# Finding the pressure that gives Sr2CaCu2Bi2O8 (I4/mmm) a chosen mean nearest-neighbour distance

The question here is which pressure sets the mean nearest-neighbour distance of Sr2CaCu2Bi2O8 (I4/mmm) to 2.143 Å, within 0.001 Å, and we answer it with PBE+D3(BJ) calculations in the unnamed plane-wave code. Calculations are possible at 0, 1.5, 3 and 4.5 GPa and at no intermediate or further settings.

We start at 0 GPa and obtain 2.154 Å.
So far the result is too high, and pressure usually brings the atoms closer together. The search therefore continues with 1.5 GPa and obtains 2.149 Å.
From a linear estimate through the last two runs, the target lies at about 3.3 GPa. The closest setting we can use is 3 GPa, which gives 2.144 Å.
The value falls within the tolerance, and the search concludes here.